### Screening crystals that contain aluminium for a given shear modulus

Here 16 crystals that contain aluminium are screened for a shear modulus of 92.5 GPa, within 3.0 GPa. The shear modulus of each candidate is computed separately with PET-OMAD-S in UPET 0.3.1.

Earlier calculations provide the formation energy of the candidates. The following table summarises them.

| candidate | structure | formation energy (eV/atom) |
|---|---|---|
| Al2In | I4/mmm | 0.126 |
| TiTa2NbAl8 | Imm2 | -0.315 |
| Al3As2P | Cm | -0.473 |
| YAlGaN3 | P1 | -1.222 |
| AlIn7Sb3As2P3 | Pm | -0.147 |
| YAlN2 | R-3m | -1.416 |
| Hf4AlC3 | P6_3/mmc | -0.882 |
| AlGaSbAs | I2_12_12_1 | -0.231 |
| YAlGaInN4 | Cm | -0.781 |
| Al2In4Sb2AsP3 | Cm | -0.209 |
| Al2CdPt | P-3m1 | -0.405 |
| Ba3Al3SiGe2H3 | R3 | -0.527 |
| Al2GaAs2N | Imm2 | -0.459 |
| Li2Al3AgTe6 | P31m | -0.460 |
| Al5As2P2N | R3m | -0.466 |
| AlGaIn2Sb2As2 | Pc | -0.174 |

Within crystals that contain aluminium, earlier results show a trend. Those whose formation energy is higher mostly have a shear modulus that is lower. This trend guides which candidate is taken next.

Beginning with Li2Al3AgTe6, the calculated shear modulus is 11.9 GPa. Since the result is too low, YAlN2 is chosen next for its lower formation energy of -1.416 eV/atom. It yields 94.4 GPa. The target was 92.5 GPa, and this result lies within the tolerance. This crystal is therefore the one that was sought.